The question was at which biaxial strain in the (0001) plane the mean nearest-neighbour distance of Al7Sb2As2P3 (R3m) comes to 2.415 Å, within 0.002 Å. We answered it with SevenNet-0 calculations in SevenNet. The accessible settings are restricted to -4.5, -3, -1.5 and 0 %.

A first calculation at 0 % yielded 2.438 Å.

So far the result is too high. It is known that stretching a crystal usually moves its atoms apart. The search therefore moves to −3 %. There the value is 2.414 Å.

This meets the tolerance. In total, the search required two runs.